**Choosing among films with (110) faces to match a set ionisation energy**

This page records a search among 11 films with (110) faces for an ionisation energy of 5.356 eV, with a tolerance of 0.100 eV. Each candidate is calculated in turn with PBEsol in GPAW. The crystal structures were relaxed beforehand with r2SCAN.

Earlier calculations give the following band gaps for the candidates.

```
candidate     crystal structure    film  band gap (eV)
HfSnO4(110)              I4_1md   4.8 Å            2.3
Li3ICl2(110)             I4/mmm  13.7 Å            4.8
Na2Se(110)         antifluorite   4.8 Å            2.2
AlN(110)            zinc blende   7.8 Å            2.3
TiRhAs(110)        half-Heusler   8.2 Å            0.2
InSb(110)           zinc blende   9.2 Å            0.8
LiSi2N3(110)             Cmc2_1   9.2 Å            3.6
Rb2SiF6(110)              Fm-3m  12.2 Å            6.7
ZnTe(110)           zinc blende   4.4 Å            2.5
BiAsSe(110)                Pnma   3.5 Å            0.4
MgTe(110)             rock salt   4.2 Å            1.5
```

Earlier results for films with (110) faces show that those with a larger band gap mostly have a higher ionisation energy, which guides the choice. For MgTe(110), the first candidate, the calculated ionisation energy is 5.086 eV. The result is too low. Choosing a larger band gap, we take Na2Se(110), whose band gap is 2.2 eV, and get 4.393 eV. The result for Na2Se(110) has moved away from the target, against the rule of thumb, so the band gap is clearly not all that counts. The search continues. Since the value is too low, a crystal with a larger band gap comes next. That is LiSi2N3(110), at 3.6 eV, and it yields 5.327 eV. This is the crystal in question, found after three runs.